### Pressure and the band gap of Si2GeSnO8 (Imm2)

This part of the data set records a search for the pressure that brings the band gap of Si2GeSnO8 (Imm2) to 5.166 eV, to within 0.030 eV, using calculations with HSE06@PBE in GPAW 26.7.0. The crystal structures used here had already been relaxed with PBEsol before these calculations were run. Because runs are possible only at 0, 5, 10 and 15 GPa, any setting outside this list lies beyond what the data set can address.

The search begins at 0 GPa, where the result is 4.474 eV.

The search began at one end of the settings, where the result turned out too low. Only one direction was left open after that, and the following run, at 5 GPa, gave 4.723 eV.

From a straight line through the previous two points, the target should lie at about 13.9 GPa. The run at 15 GPa, the closest setting available, returns 5.173 eV.

This meets the target of 5.166 eV within the tolerance, and the search stopped after three runs in total.

Each run mentioned in this section appears in the table below, arranged in the order of execution.

| pressure (GPa) | band gap (eV) |
|---|---|
| 0 | 4.474 |
| 5 | 4.723 |
| 15 | 5.173 |